### Tuning the volume per atom of SiC (R3m) by changing the strain along [0001] under uniaxial stress

The task: find the strain along [0001] under uniaxial stress at which SiC (R3m) has a volume per atom of 10.627 Å³, give or take 0.020 Å³. Calculations with PET-OMat-S, run in UPET, will answer it. Keep in mind that runs can only be done at the following settings: -2, -1, 0, +1 and +2 %.

To begin, a run at 0 % yields 10.490 Å³. So far the value is too low. Since stretching a crystal usually gives it more volume, the next setting should lie on the side this points to, so we try +1 %. It gives 10.577 Å³. Using a straight line through the two latest results, the estimate is about +1.6 %. The closest setting we can use is +2 %, and it yields 10.666 Å³. At the end we have to accept that no setting fits. The target, 10.627 Å³, falls between the results for the neighbouring settings +1 % and +2 %, and neither is within the tolerance. Closest is +2 %, at 10.666 Å³. If we join the two results with a straight line, it crosses the target at about +1.6 %.

Below, each run from the steps above appears once, in the same order as in the text.

| strain (%) | volume per atom (Å³) |
|---|---|
| 0 | 10.490 |
| 1 | 10.577 |
| 2 | 10.666 |